For TaNbRu2 (P4/mmm) we set out to find the biaxial strain in the (001) plane at which its mean nearest-neighbour distance reaches 2.716 Å, within 0.001 Å, by calculation with PBE in Quantum ESPRESSO 7.5. The calculations could only be carried out at -3.6, -2.4, -1.2 and 0 %, so the answer has to be read from these settings.

We began at 0 % and obtained 2.725 Å. Since stretching a crystal usually moves its atoms apart, and the value found so far was too high, the search shifted to -1.2 %, where the result was 2.720 Å. Following a straight line through the previous two results, we expected to meet the target at about -2.2 %. The closest available setting, -2.4 %, gave 2.716 Å. Since this is within the tolerance, the search was complete.

For reference, every run mentioned above is collected in the following table in the order it was carried out.

| strain (%) | mean nearest-neighbour distance (Å) |
|---|---|
| 0 | 2.725 |
| -1.2 | 2.720 |
| -2.4 | 2.716 |